Using LDA in the unnamed code, I searched for the share of Te replaced by Se at which the lattice parameter c of Te (P3_121) equals 5.947 Å, within a tolerance of 0.040 Å. Runs are possible only at the following settings: 0, 33.3, 66.7, 83.3 and 100 %.

The first run, at 33.3 %, gave 5.650 Å. This value is too low. As one run does not show which way to go, I tried 0 % next, which gave 5.925 Å. With this result the target is met within the tolerance, after two runs.